Our goal is a crystal with a band gap of 4.142 eV, within 0.200 eV, among 11 crystals that contain nitrogen. With HSEsol in VASP 6.6.1, we calculate one candidate at a time until we find one. All calculations start from structures that were relaxed with rev-vdW-DF2 in a previous step.

To guide the choice, the table below lists the mean atomic mass of each candidate, which is already known.

\begin{tabular}{lr}
\hline
candidate & mean atomic mass (u) \\
\hline
AlB2N3 (R-3c) & 15.1 \\
BN (P6\_3/mmc) & 12.4 \\
BSbN2 (P-6m2) & 40.1 \\
B2PN (P-6m2) & 16.7 \\
GaB3As2N2 (Pmm2) & 35.0 \\
AlB3As2N2 (Pmm2) & 29.7 \\
AlBN2 (Pmmn) & 16.5 \\
B2AsN (P-6m2) & 27.6 \\
B2SbN (P-6m2) & 39.3 \\
AlB5N6 (Pm) & 13.8 \\
Ga2PN (P-6m2) & 46.1 \\
\hline
\end{tabular}

Since earlier results for crystals that contain nitrogen show that those with a higher mean atomic mass mostly have a smaller band gap, we let the mean atomic mass guide our choice.

We begin the search with B2SbN, obtaining a band gap of 0.000 eV.

Because the value is below the target, we look for a lower mean atomic mass and take AlB2N3 (15.1 u). Its result is 4.045 eV.

That makes this crystal the one sought, and no further candidates need to be checked.